We have 11 crystals of two elements and want one whose minimum direct gap is 3.8 eV, give or take 0.2 eV. The minimum direct gap is calculated with HSE06@PBE in GPAW, one candidate at a time. All geometries come from an earlier relaxation with r2SCAN+D3(BJ).

Below is the mean atomic mass for every candidate, known before the search starts.

```
candidate       mean atomic mass (u)
GeC (P6_3/mmc)                 42.32
HgBr (I4/mmm)                 140.25
SiCl3 (C2/m)                   33.61
InTe (P-6m2)                  121.21
SCl (Aea2)                     33.76
TeCl (C2/m)                    81.53
SBr (Aea2)                     55.98
In2Se3 (Pnma)                  93.31
BiS2 (C2/m)                    91.03
HO (P4_12_12)                   8.50
SbI3 (P6_3)                   125.62
```

In earlier results for crystals of two elements, those with a higher mean atomic mass have tended to show a smaller minimum direct gap, and we use that to choose the next candidate.

We began with SBr, whose minimum direct gap comes out at 3.1 eV. Since we fell short, the next candidate is GeC, whose mean atomic mass is lower at 42.32 u. It comes out at 2.0 eV. The result for GeC moved away from the target, against the rule of thumb, so the mean atomic mass is not all that matters. We carry on with the search. To bring the value up to the target, we chose a crystal with a lower mean atomic mass, namely HO at 8.50 u. The result is 7.0 eV. Going by a linear estimate from the last two results, the target lies at a mean atomic mass of about 30.14 u. The best match left is SiCl3 at 33.61 u, giving 6.2 eV. That is too high, so we moved to a crystal with a higher mean atomic mass: SCl, at 33.76 u. It gives 3.8 eV. So this is the crystal we were looking for, and the search ends after five runs.